Which of 10 crystals of space group C2 has a band gap of 2.62 eV, to within 0.10 eV? To answer this, the band gap is calculated for individual candidates in turn, using PBE in Quantum ESPRESSO. Structural relaxation was carried out in advance with PBEsol, not with the method used for the values reported here. The mean atomic masses of the candidates are known beforehand and are tabulated below.

| candidate | mean atomic mass (u) |
|---|---|
| AuAsP2Se7 | 80.60 |
| TiVSi3Ge | 42.62 |
| AuAsP2S7 | 50.75 |
| ZrTiO4 | 33.85 |
| Ta2NbSi3Ge3 | 84.11 |
| SiGeO4 | 27.45 |
| MgZn4CdTe6 | 96.99 |
| AuAsP2O7 | 40.53 |
| Ta2Si3Ge | 86.46 |
| YSc2Al3N6 | 28.65 |

Previous results for crystals of space group C2 suggest that a higher mean atomic mass is mostly accompanied by a smaller band gap. The next candidate is chosen on this basis.

The first candidate is SiGeO4, whose band gap comes out as 4.09 eV. With the result too high, a candidate with a higher mean atomic mass is selected, namely AuAsP2S7 at 50.75 u. It yields 0.92 eV. A straight line through the last two results puts the target at a mean atomic mass of about 38.25 u. Of the remaining candidates, AuAsP2O7 comes nearest (40.53 u), and it gives 2.06 eV. A linear estimate from the last two results places the target near a mean atomic mass of 35.51 u. The closest remaining candidate is ZrTiO4, at 33.85 u. Its result is 2.58 eV. This is the crystal in question, and no further candidates are examined.